Calculations with VASP 6.6.1 at the PBEsol level are employed to determine the pressure at which the mean nearest-neighbour distance of Co (hcp) equals 2.4149 Å within 0.0010 Å. Calculations are available only at 0, 2.5, 5, 7.5 and 10 GPa, so the answer has to be drawn from these settings.

The search begins at 0 GPa, where the result is 2.4345 Å.
The result so far was too high, and since pressure usually brings the atoms closer together, the next run used 2.5 GPa, which gave 2.4266 Å.
The last step did not go far enough, so the search advances to 5 GPa, obtaining 2.4190 Å.
The last two results, joined by a straight line, point to a setting of about 6.3 GPa. The nearest one, 7.5 GPa, gives 2.4117 Å.
Although the neighbouring settings 5 GPa and 7.5 GPa bracket the target of 2.4149 Å, neither result lies within the tolerance, so no setting meets the requirement. Of the two, 7.5 GPa comes closest with 2.4117 Å, and linear interpolation places the target at about 6.4 GPa.